The question is which of 10 crystals of space group Pmn2_1 has a maximum atomic spin moment of 1.4 μB, within 0.1 μB. I calculated the maximum atomic spin moment for one candidate at a time, with r2SCAN in the unnamed plane-wave code. Each candidate's mean nearest-neighbour distance is known from earlier calculations, as follows:

| candidate | mean nearest-neighbour distance (Å) |
|---|---|
| MnCu2SiS4 | 2.2107 |
| TiVO4 | 1.8568 |
| CoAg2GeSe4 | 2.4376 |
| GdYSc2O6 | 2.1211 |
| NbVO4 | 1.9010 |
| VWO4 | 1.9114 |
| SrRu2PbO6 | 2.0964 |
| FeAg2GeSe4 | 2.4514 |
| VSnO4 | 1.9256 |
| FeCoB2 | 1.9575 |

For crystals of space group Pmn2_1, earlier results link the two properties. Those with a larger mean nearest-neighbour distance mostly have a larger maximum atomic spin moment. I picked candidates on that basis. The search began with TiVO4. That gives 0.9 μB. The value is too low. Next came VWO4, with a larger mean nearest-neighbour distance of 1.9114 Å. That gives 1.5 μB. That settles it, after two runs in total.